Search among crystals that contain rubidium by mean nearest-neighbour distance

Using UPET 0.3.1 and PET-MAD-S 1.6, the mean nearest-neighbour distance of 14 crystals that contain rubidium is calculated one candidate at a time until a value of 3.10 Å within 0.07 Å is found.

Each candidate is listed below with its known mean atomic mass.

| candidate | structure | mean atomic mass (u) |
|---|---|---|
| RbN3 | I4/mcm | 32 |
| RbHgH3 | cubic perovskite | 58 |
| RbNbO3 | P4mm | 45 |
| Rb2PdF6 | Fm-3m | 43 |
| Rb3Bi | Fm-3m | 116 |
| CsRbPb2F6 | P4/mmm | 75 |
| CsRbBa2I6 | Pmn2_1 | 125 |
| CsRbPb2Br6 | P4/mmm | 111 |
| RbLiAu2 | P4/mmm | 122 |
| Rb3Bi | P6_3/mmc | 116 |
| CsRbPb2Cl6 | P4/mmm | 85 |
| RbZnBr3 | P6_3/mmc | 78 |
| RbScTi2O6 | I-42m | 32 |
| Rb2ClF | P4/mmm | 56 |

Among crystals that contain rubidium, a higher mean atomic mass has mostly gone with a larger mean nearest-neighbour distance in earlier results. The choice of candidate is guided by this.

For Rb3Bi (Fm-3m), the first candidate, a mean nearest-neighbour distance of 3.88 Å is obtained.

A lower mean atomic mass is sought because the last value is too high. The candidate CsRbPb2F6 (75 u) is taken and gives 2.58 Å.

A linear estimate from the last two results places the target at a mean atomic mass near 91 u. The closest remaining candidate is CsRbPb2Cl6, at 85 u, which yields 3.05 Å.

This crystal is therefore the one sought, and the search ends after three runs.